Which of 15 crystals that contain aluminium has a mean nearest-neighbour distance of 2.483 Å, within 0.020 Å? The mean nearest-neighbour distance is calculated with PBEsol in VASP, one candidate at a time.

Known values of mean atomic mass for all candidates:

| candidate | structure | mean atomic mass (u) |
|---|---|---|
| Hf2Al3Rh | R-3m | 90 |
| YAl2GaN4 | Pmmm | 34 |
| Ti3AlGe | Pm-3m | 49 |
| Al2FeCo4W | R-3m | 66 |
| Al5B2As7 | R3m | 49 |
| Ti3Al2W3 | R32 | 94 |
| AlInS3 | R-3 | 48 |
| Al4CuIr | P4/mmm | 61 |
| Al3AsPN | Imm2 | 33 |
| LiTiAlPd | F-43m | 47 |
| Al3Ga4BiAs6 | I-4m2 | 73 |
| Y2Al2SiGe | Amm2 | 55 |
| Al3InO6 | R3 | 29 |
| Al4CoNi3 | Im-3m | 43 |
| Sr2TaAlSe6 | C2/m | 86 |

Among crystals that contain aluminium, a higher mean atomic mass has mostly gone with a larger mean nearest-neighbour distance in earlier results. The choice of the next candidate relies on this, within crystals that contain aluminium only. Starting with Al3InO6, the calculated mean nearest-neighbour distance is 1.898 Å. This is too low, so a crystal with a higher mean atomic mass is next: Al3Ga4BiAs6, with 73 u. It gives 2.483 Å. This crystal is the one that was looked for. No further candidates are checked.